At which biaxial strain in the (110) plane does the maximum zone-centre phonon frequency without LO shift of AlCuS2 (I-42d) come to 435 cm⁻¹, within 2 cm⁻¹? Calculations with HISS, performed in the unnamed plane-wave code, are used to answer this. Only the following settings can be evaluated: -3, -1.5, 0, +1.5 and +3 %.

The first run, at 0 %, gives 455 cm⁻¹.

The result lies above the target. To establish the direction, a second run is carried out at +3 %, which yields 436 cm⁻¹.

This meets the tolerance, and the search is complete after two runs.